# The biaxial strain in the (001) plane at which Ba3ZrSn2O9 (P4/mmm) reaches the wanted minimum direct gap

We looked for the biaxial strain in the (001) plane that brings the minimum direct gap of Ba3ZrSn2O9 (P4/mmm) to 1.07 eV, with a tolerance of 0.02 eV, using PBEsol in SIESTA. The geometries were relaxed first, using PBE, and then kept fixed for these calculations. The calculations could be done at -1.2, 0, +1.2 and +2.4 % only.

At 0 %, the result is 1.30 eV.
This is higher than we want, and we need a second point to see which way to go. At +2.4 % we get 1.07 eV.
This meets the target of 1.07 eV within the tolerance, which ends the search.